Identification of a crystal of prescribed ionisation energy among films that contain tellurium

Which of 13 films that contain tellurium has an ionisation energy of 5.4 eV, within 0.1 eV? The ionisation energy is calculated with HSE03 in VASP, one candidate at a time. The crystal structures were relaxed beforehand with PBEsol. The table below lists the candidates together with their band gap, as obtained in earlier calculations.

| candidate | crystal structure | film | band gap (eV) |
|---|---|---|---|
| Cd2TeS(11-20) | – | 8 Å, Te at the surface | 2.58 |
| CdTe(11-20) | wurtzite | 9.2 Å | 2.30 |
| Te2Se(100) | C2 | 14.4 Å | 0.81 |
| HgTe(10-10) | wurtzite | 4.0 Å | 1.44 |
| GeSnTe2(010) | Cm | 6.4 Å | 0.47 |
| Pb5TeSe2S2(11-20) | R-3m | 4.3 Å | 1.86 |
| Zn5TeSe2S2(100) | Imm2 | 4.0 Å | 2.61 |
| Pb2TeS(110) | P4/mmm | 12.6 Å | 0.82 |
| Zn2TeS(11-20) | P3m1 | 8.1 Å | 2.76 |
| Ge2SnTe3(010) | Cm | 4.2 Å | 0.77 |
| PbTe(110) | rock salt | 9.1 Å | 1.18 |
| Ag6TeO6(11-20) | R-3 | 5.1 Å | 0.79 |
| MgZnHgTe3(100) | Imm2 | 11.2 Å | 1.80 |

Among films that contain tellurium, those with a larger band gap have mostly been found to have a higher ionisation energy as well. The choice is guided accordingly.

1. For Zn5TeSe2S2(100), the first candidate, an ionisation energy of 5.6 eV is calculated.
2. The value exceeds the target. Next, CdTe(11-20) is chosen for its smaller band gap (2.30 eV), and 5.8 eV is obtained.
3. The result for CdTe(11-20) moved away from the target, contrary to the rule of thumb, so the band gap is evidently not the only factor. The search is continued. Since the result is too high, a smaller band gap is required. The candidate MgZnHgTe3(100) (1.80 eV) gives 5.6 eV.
4. By a straight line through the last two points, the target lies near a band gap of 1.30 eV. PbTe(110), with 1.18 eV, comes closest and gives 4.9 eV.
5. A straight line through the last two results puts the target at a band gap of about 1.62 eV. Of the candidates left, HgTe(10-10) comes nearest, at 1.44 eV. It gives 5.3 eV.

The crystal looked for is thus identified, its result matching the target of 5.4 eV.